At which thickness of a film with (100) faces does the electron affinity of Mg3Zn2O5 (C2/m) come to 4.176 eV, within 0.008 eV? This is determined here with LDA calculations carried out in GPAW. For this question, the available settings are 4.3, 8.6, 12.8 and 17.1 Å. Runs at any setting in between cannot be made.

The first calculation, at 8.6 Å, gives 4.319 eV. Because the result is too high and a single run cannot reveal the direction to take, a further calculation follows at 17.1 Å. It gives 4.175 eV. The value now agrees with the target of 4.176 eV within the tolerance, and the search is complete after two runs.